Target: a density of states near the Fermi level of 0.447 states/eV per atom for WSnTe4 (Imma), within 0.006 states/eV per atom. Setting varied: share of Te replaced by Se. Method: LDA in VASP. Structure relaxation was done with r2SCAN prior to the calculations listed here. Values are available at 0, 25, 50, 75 and 100 %. Other settings have no entries.

Run 1 is at 0 %. The result is 0.573 states/eV per atom. The first result, from an end setting, was too high. Settings on one side are all that is left. We try 50 % next. The result is 0.510 states/eV per atom.

Still short of the target. We continue in the same direction to 75 %, which gives 0.470 states/eV per atom. A linear estimate from the last two runs gives about 89 %. We run at the nearest setting, 100 %, and get 0.451 states/eV per atom. This is within the tolerance. The search ends here.

The table below lists all runs described above, in the order they were made.

```
share replaced (%)  DOS within 0.4 eV of the Fermi level (states/eV per atom)
0                                                                       0.573
50                                                                      0.510
75                                                                      0.470
100                                                                     0.451
```